The question is at which strain along [0001] under uniaxial stress the density of Si5Ge6Pb (P3m1) reaches 4.71 g/cm³, within 0.01 g/cm³. We answer it with PET-OMAD-S calculations in UPET. The available runs are at -1.5, 0, +1.5 and +3 % only.

The first run, at 0 %, gives 4.78 g/cm³.

So far the result is too high. The physics helps here: stretching a crystal usually lowers its density. Following that, we run +3 % and obtain 4.71 g/cm³.

That is inside the tolerance. No further runs are needed.